**Locating a required ionisation energy among films that contain barium**

Which of these 9 films that contain barium reaches an ionisation energy of 5.020 eV, within 0.090 eV? Candidates are calculated singly with PBEsol in VASP 6.6.1.

From earlier calculations, the candidates have the following values of band gap.

| candidate | crystal structure | film | band gap (eV) |
|---|---|---|---|
| BaZn2As2(101) | I4/mmm | 7.8 Å | 0.6 |
| BaSeS3(001) | P2_1/m | 6.8 Å | 1.3 |
| BaCl2(010) | Pnma | 4.7 Å | 5.7 |
| BaCdSbF(100) | P4/nmm | 4.6 Å | 0.7 |
| BaTa2O6(100) | Pbam | 12.2 Å | 2.7 |
| Ba2Bi2Se3O2(010) | C2/m | 4.2 Å | 2.3 |
| BaTlSiH(11-20) | P3m1 | 9.0 Å | 0.4 |
| CsBaI3(010) | Pnma | 7.9 Å | 3.5 |
| BaSrPI(11-20) | R3m | 4.6 Å | 1.4 |

Guide: in earlier results for films that contain barium, the ionisation energy is mostly higher where the band gap is larger.

Calculating BaTa2O6(100) first yields an ionisation energy of 5.868 eV. Too high, so the next pick has a smaller band gap: BaSrPI(11-20), 1.4 eV, giving 3.292 eV. The last two results, on a straight line, meet the target at a band gap of about 2.3 eV. Nearest among those left: Ba2Bi2Se3O2(010), 2.3 eV, giving 5.011 eV. The search ends at Ba2Bi2Se3O2(010), which gives 5.011 eV, after three runs.